**Finding the biaxial strain in the (001) plane that gives CdS (rock salt) a chosen density**

To find the biaxial strain in the (001) plane for which the density of CdS (rock salt) is 5.78 g/cm³ (within 0.02 g/cm³), I ran a series of r2SCAN calculations in VASP. Only 0, +1.5, +3 and +4.5 % can be used as settings.

At 0 %, the first calculation yields 5.90 g/cm³.

At this point the result was too high. It is known that stretching a crystal usually lowers its density, so the next run used +1.5 % and gave 5.79 g/cm³. This is within the tolerance of the target, so I stopped the search here.